# Determination of the biaxial strain in the (0001) plane that sets the band gap of CaCN2 (R-3m)

The aim is to find the biaxial strain in the (0001) plane at which CaCN2 (R-3m) has a band gap of 3.59 eV, within 0.01 eV. The band gap is calculated with PBEsol in Quantum ESPRESSO. Runs are possible only at the following settings: -0.75, 0, +0.75 and +1.5 %.

At 0 %, the first calculation yields 3.53 eV. The result falls short of the target, and one run gives no direction. The second run, at +0.75 %, yields 3.48 eV. By a linear estimate through the last two points, the target lies at about -0.90 %. The next run uses -0.75 % and yields 3.59 eV. That lies within the tolerance, so no further run is needed. Total: three runs.